I searched for the biaxial strain in the (0001) plane that gave Ge2Sb2Te5 (P-3m1) a mean nearest-neighbour distance of 3.0613 Å within 0.0020 Å, calculating each setting with rVV10 in the unnamed code. Only the settings -1.2, 0, +1.2 and +2.4 % were available for runs, so I could not check anything in between.

The first run, at 0 %, gave 3.0457 Å. Since stretching a crystal usually moves its atoms apart and the current value was too low, the next run went to +1.2 %. That run gave 3.0604 Å. Since that was close enough to 3.0613 Å, no further runs were needed.